Searching crystals with the rock-salt structure for a target maximum zone-centre phonon frequency without LO shift

This search targets a maximum zone-centre phonon frequency without LO shift of 54.9 cm⁻¹ (within 8.0 cm⁻¹) among 11 crystals with the rock-salt structure. I calculate candidates one by one with PBEsol in the unnamed plane-wave code.

The mean atomic mass is already known for every candidate and is listed below.

\begin{tabular}{lr}
\hline
candidate & mean atomic mass (u) \\
\hline
AlAs & 51.0 \\
SrS & 59.8 \\
ScS & 38.5 \\
SrO & 51.8 \\
PbSe & 143.1 \\
SrTe & 107.6 \\
NaF & 21.0 \\
KH & 20.1 \\
YSb & 105.3 \\
LaP & 84.9 \\
ZrS & 61.6 \\
\hline
\end{tabular}

Among crystals with the rock-salt structure, a higher mean atomic mass has mostly gone with a lower maximum zone-centre phonon frequency without LO shift in earlier results, and I rely on this to choose among the candidates. I start with KH, whose maximum zone-centre phonon frequency without LO shift comes out as 466.4 cm⁻¹. Since the value is too high, the next candidate should have a higher mean atomic mass. I take PbSe (143.1 u), which yields 52.0 cm⁻¹. This crystal is the one sought, as its value is close enough to 54.9 cm⁻¹ to meet the tolerance.